**A search of crystals with the fcc structure for a given elastic constant C12**

The task is to find, among 12 crystals with the fcc structure, one with an elastic constant C12 of 34.43 GPa ± 7.00 GPa. Candidates are calculated one after another with r2SCAN in the unnamed plane-wave code. The following values of mean nearest-neighbour distance come from earlier calculations on the candidates.

| candidate | mean nearest-neighbour distance (Å) |
|---|---|
| La | 3.73 |
| Pd | 2.76 |
| Ru | 2.68 |
| Hf | 3.16 |
| In | 3.34 |
| Sc | 3.29 |
| Ga | 2.93 |
| Au | 2.92 |
| Ag | 2.90 |
| Y | 3.60 |
| Ca | 3.94 |
| Rh | 2.69 |

Among crystals with the fcc structure, a larger mean nearest-neighbour distance has mostly gone together with a lower elastic constant C12 in earlier results. The search uses this as a guide.

We start with Rh. Its elastic constant C12 comes out as 198.96 GPa. The result lies above the target, which points to a larger mean nearest-neighbour distance. The next candidate is Y, with 3.60 Å, and it gives 31.90 GPa. The result matches the target of 34.43 GPa within the tolerance, and this crystal is the one sought. The search ends after two runs.